## Search over biaxial strain in the (0001) plane for a chosen density of GaAlP2 (P3m1)

The density of GaAlP2 (P3m1) depends on the biaxial strain in the (0001) plane, and PBEsol runs in Quantum ESPRESSO are used to find where it reaches 3.35 g/cm³, within 0.01 g/cm³. The set of permitted settings is limited to -2, -1, 0, +1 and +2 %.

Starting at 0 %, the run returns 3.25 g/cm³. It is known that stretching a crystal usually lowers its density. As the value so far is too low, -1 % is the appropriate next setting. It yields 3.30 g/cm³. From the last two runs, a linear estimate places the target at about -2.0 %. At -2 %, the nearest setting available, the result is 3.35 g/cm³. That lies within the tolerance, which ends the search.